Setting the density of Y2Hf2O7 (Fd-3m) through the strain along [001] under uniaxial stress

This section describes how I searched for the strain along [001] under uniaxial stress at which the density of Y2Hf2O7 (Fd-3m) equals 7.406 g/cm³ within 0.007 g/cm³, with calculations at the SevenNet-0 level in SevenNet 0.13.0. Only -2, -1, 0, +1 and +2 % can be used as settings.

Starting at 0 %, I obtain 7.370 g/cm³. At this point the result was too low. It is known that stretching a crystal usually lowers its density, so the next run used -2 % and gave 7.443 g/cm³. A linear estimate from the last two points gives about -1.0 %, so I chose the nearest available setting, -1 %. This yields 7.407 g/cm³. This falls within the tolerance, which ends the search after three runs.